Finding the shear strain between [1-100] and [11-20] that gives GaAgO2 (R-3m) a target minimum direct gap

We want to find the shear strain between [1-100] and [11-20] at which GaAgO2 (R-3m) has a minimum direct gap of 2.18 eV, to within 0.01 eV, using r2SCAN in VASP. The calculations can only be carried out at 0, +2.25, +4.5 and +6.75 %, so the answer has to come from among these settings.

The first run, at +4.5 %, gives 2.22 eV. This is too high, and a single run does not tell us which way to go, so a second run is made at +6.75 %. It gives 2.18 eV. That is close enough to the target of 2.18 eV, and no further runs are needed.